### Crystals of space group P3m1: search for a set mean nearest-neighbour distance

The target was a mean nearest-neighbour distance of 2.5281 Å, within 0.0400 Å, among 13 crystals of space group P3m1. Each candidate was calculated separately with LDA in SIESTA.

For all candidates, the mean atomic mass had been known in advance:

```
candidate	mean atomic mass (u)
Al3AsPN	33.47
Al3PN2	23.32
B3AsPN	25.39
GaIn3N4	58.78
Al2CuGeS5	38.94
ScGaInN3	45.25
HfSi3Ge2C2	54.00
HfTi2W3N6	75.82
Ga3AsPN	54.85
Ge5Sn2Pb	100.97
Sb8TeSe3	111.55
CdPbTe2	143.70
Ga2InAs2P	72.51
```

Earlier results for crystals of space group P3m1 had shown that those with a higher mean atomic mass mostly had a larger mean nearest-neighbour distance. This guided the choice of candidates.

The first candidate was Al3PN2, with a mean nearest-neighbour distance of 1.9555 Å.

A result that low called for a higher mean atomic mass. The next candidate, HfTi2W3N6, with a mean atomic mass of 75.82 u, gave 2.1497 Å.

The result fell short of the target, and Sb8TeSe3, whose mean atomic mass was 111.55 u, was chosen for its higher mean atomic mass. It gave 2.9093 Å.

From the last two results, a straight line gave a mean atomic mass of roughly 93.62 u for the target. Ge5Sn2Pb, with 100.97 u, was nearest among those left and gave 2.5340 Å.

The result matched the target of 2.5281 Å within the tolerance, so this crystal was the one sought.